### Identifying a crystal with a specified effective electron mass among crystals of four elements

A search was undertaken among 12 crystals of four elements for an effective electron mass of 0.560 mₑ, within 0.020 mₑ. Candidates are treated individually, with LDA in CP2K. All calculations start from structures that had previously been relaxed with PBE+D3(BJ). Earlier calculations provide the minimum direct gap for every candidate, as set out in the following table.

| candidate | minimum direct gap (eV) |
|---|---|
| Cs2Na2Br2O (I4/mmm) | 0.60 |
| YAgH4O4 (P2/m) | 1.43 |
| Ga3InSe3S (P3m1) | 0.54 |
| AsPN2Cl4 (Cm) | 2.77 |
| ZnCdSn2O4 (P4mm) | 0.64 |
| AgSO3F (C2/m) | 2.34 |
| Bi2Sb2Te3S3 (Cm) | 0.37 |
| MgZnSn2O4 (P4/nmm) | 1.55 |
| Ga2In2TeS3 (Cm) | 0.49 |
| Al4TeSe2S (P3m1) | 1.07 |
| Mg2CdSn3O6 (P4mm) | 0.75 |
| Al3GaB4N8 (Pmm2) | 2.36 |

The choice among the candidates draws on earlier results for crystals of four elements, in which those with a larger minimum direct gap mostly also have a larger effective electron mass.

The first candidate is Al3GaB4N8, whose effective electron mass comes out as 0.732 mₑ.

Since the value exceeds the target, the next candidate was chosen with a smaller minimum direct gap. This is AgSO3F, at 2.34 eV, and the result was 0.551 mₑ.

This crystal is therefore the one sought, and the search is concluded after two runs.